This report covers a search among 11 crystals that contain lutetium for a bulk modulus of 92.72 GPa within 6.00 GPa. Each candidate is calculated separately with PBEsol in the unnamed plane-wave code.

Earlier calculations give the following values of mean nearest-neighbour distance for the candidates.

| candidate | structure | mean nearest-neighbour distance (Å) |
|---|---|---|
| Lu3MgO | Pm-3m | 2.515 |
| Lu3GaO6 | R-3 | 2.057 |
| LaLu | WC type | 3.514 |
| LuTaN2 | P6_3/mmc | 2.234 |
| LiLuRhSb | F-43m | 2.807 |
| LuZrHf2 | Pmm2 | 3.133 |
| LuMg3 | Cu3Au type | 3.228 |
| Lu4O | Pm-3m | 2.556 |
| Lu3AlO6 | R-3 | 2.007 |
| LuAl2GaO6 | R3 | 1.927 |
| LuGaO3 | C2/m | 1.909 |

Earlier results for crystals that contain lutetium show that those with a larger mean nearest-neighbour distance mostly have a lower bulk modulus. This guides the choice of candidates.

Starting with LuTaN2, the calculated bulk modulus is 278.02 GPa. The value exceeds the target. Next is LaLu, which has a larger mean nearest-neighbour distance (3.514 Å). Result: 34.59 GPa. A straight line through the last two results puts the target at a mean nearest-neighbour distance of about 3.208 Å. Of the remaining candidates, LuMg3 (3.228 Å) is nearest. It gives 42.81 GPa. Too low. Moving to a smaller mean nearest-neighbour distance, LiLuRhSb (2.807 Å) is calculated and yields 112.64 GPa. Above target. The next candidate, LuZrHf2, has a larger mean nearest-neighbour distance of 3.133 Å and returns 90.95 GPa. This crystal meets the target, and no further candidates need to be checked.